### Mean nearest-neighbour distance of Si5Ge (Pmma) as a function of strain along [010] under uniaxial stress

This search determines the strain along [010] under uniaxial stress that brings the mean nearest-neighbour distance of Si5Ge (Pmma) to 2.356 Å (tolerance 0.001 Å). Each run is a Tersoff calculation in LAMMPS 22 Jul 2025. Runs are available only at -2.4, -1.6, -0.8 and 0 %.

The first run, at 0 %, gives 2.359 Å.

The current value is too high, and stretching a crystal usually moves its atoms apart. This points to −1.6 % as the next setting. It gives 2.353 Å.

A linear estimate from the last two runs puts the target near −0.80 %. The closest setting available is −0.8 %, and it yields 2.356 Å.

This is within the tolerance, and the search ends.